Which of 10 crystals that contain tungsten has a density of states near the Fermi level of 1.24 states/eV per atom, within 0.01 states/eV per atom? The density of states near the Fermi level is calculated with PBEsol in the unnamed plane-wave code, one candidate at a time. Earlier calculations give the mean nearest-neighbour distance of each candidate, listed below.

\begin{tabular}{lrr}
\hline
candidate & structure & mean nearest-neighbour distance (Å) \\
\hline
ZrTi2WN2 & Amm2 & 2.0639 \\
WGeC2 & P3m1 & 1.9999 \\
Ta2CrWN2 & P4mm & 2.1181 \\
WAs2 & C2/m & 2.5363 \\
W5Mo2 & Fmmm & 2.7193 \\
W3Mo & Cu3Au type & 2.8205 \\
TiTaWC3 & P3m1 & 2.1718 \\
HfWSi & I4mm & 2.6874 \\
NbW4Mo & C2/m & 2.7332 \\
V2W & cubic Laves & 2.5880 \\
\hline
\end{tabular}

Within crystals that contain tungsten, earlier data show that crystals with a larger mean nearest-neighbour distance mostly also have a higher density of states near the Fermi level. This is used to direct the search. The first candidate is WGeC2, whose density of states near the Fermi level comes out as 0.23 states/eV per atom. This is too low, so a crystal with a larger mean nearest-neighbour distance is taken next: W3Mo, whose mean nearest-neighbour distance is 2.8205 Å. It gives 1.24 states/eV per atom. With the target at 1.24 states/eV per atom, this result is close enough, and the search concludes with this crystal.